# Locating a wanted Debye temperature among crystals of space group Imm2

One candidate at a time, PET-OMAD-S+D3(BJ) calculations in UPET 0.3.1 give the Debye temperature of 13 crystals of space group Imm2, with the aim of reaching 269.7 K within 7.0 K. Earlier calculations provide the mean nearest-neighbour distance for every candidate, as listed in the table.

```
candidate   mean nearest-neighbour distance (Å)
Ga2In3As5                                 2.486
Mg5Te2Se2S                                2.561
Zn5Te2Se2S                                2.432
Ga5As3P2                                  2.360
Al2In5As6N                                2.461
Ga3SbAsP                                  2.427
Al3SbAsP                                  2.440
ZnCd2S3                                   2.368
ZnHg2Te3                                  2.661
AlIn2SbAs2                                2.569
In3AsP2                                   2.534
ZnCd2Te3                                  2.660
In3SbAsP                                  2.609
```

Since earlier results for crystals of space group Imm2 show that those with a larger mean nearest-neighbour distance mostly have a lower Debye temperature, the mean nearest-neighbour distance of each candidate offered a guide to where its Debye temperature would lie.

For the first candidate, Mg5Te2Se2S, the calculated Debye temperature is 199.9 K. The result is too low. Turning to a smaller mean nearest-neighbour distance, the next candidate is Al3SbAsP (2.440 Å), which gives 348.3 K. A straight line through the last two results puts the target at a mean nearest-neighbour distance of about 2.504 Å. Of the candidates left, Ga2In3As5 comes nearest (2.486 Å), and it gives 252.9 K. According to a straight line through the last two results, a mean nearest-neighbour distance of about 2.478 Å should meet the target. The closest of the remaining crystals is Al2In5As6N, with 2.461 Å, which gives 268.6 K. The target of 269.7 K is met by Al2In5As6N, with 268.6 K, after four runs.